What we set out to find was the strain along [1-100] under uniaxial stress that brought the volume per atom of Li5AgCl6 (P-3m1) to 16.862 Å³ within 0.020 Å³, using PBEsol calculations in Quantum ESPRESSO. Only the settings -4.5, -3, -1.5 and 0 % are admissible for the calculations.

At 0 %, the starting point, the calculation gave 16.963 Å³.

Since stretching a crystal usually gives it more volume, and our value was too high, we went to −3 % next. It came out at 16.726 Å³.

Joining the last two results with a straight line pointed to about −1.3 % for the target. The run at −1.5 %, the nearest available setting, gave 16.849 Å³.

This result was close enough to the target of 16.862 Å³, and the search ended after three runs.

The table below lists every run described above, in the order they were made.

| strain (%) | volume per atom (Å³) |
|---|---|
| 0 | 16.963 |
| −3 | 16.726 |
| −1.5 | 16.849 |